## Target band gap: a search among crystals that contain zinc

This memo tracks a search through 11 crystals that contain zinc for a band gap of 3.2 eV, within 0.1 eV. Each candidate is run separately with RPBE in Elk. The geometries were taken as relaxed with PBEsol, a different method from the one used for these results. We already have the mean atomic mass for all candidates, as shown in the table.

| candidate | structure | mean atomic mass (u) |
|---|---|---|
| ZnPbS2 | P-4m2 | 84 |
| HgZnTe2 | R3m | 130 |
| CdZnS2 | P-4m2 | 60 |
| ZnTe | P6_3mc | 96 |
| ZnRe2 | I4/mmm | 146 |
| LiLaZn4Ge4 | P4mm | 70 |
| ZnAg | CsCl type | 87 |
| ZnBeS2 | P-4m2 | 35 |
| ZnCd3SeS3 | R3m | 72 |
| ZnCdSeS | Pmm2 | 72 |
| ZnSe | zinc blende | 72 |

Earlier results for crystals that contain zinc show that a higher mean atomic mass mostly goes with a smaller band gap. We use that to guide the choice.

The first candidate is ZnAg, and its band gap comes out at 0.0 eV. That is too low, so we move to a crystal with a lower mean atomic mass: ZnBeS2, at 35 u. It gives 3.2 eV. The search is done, since this crystal is the match. Total: two runs.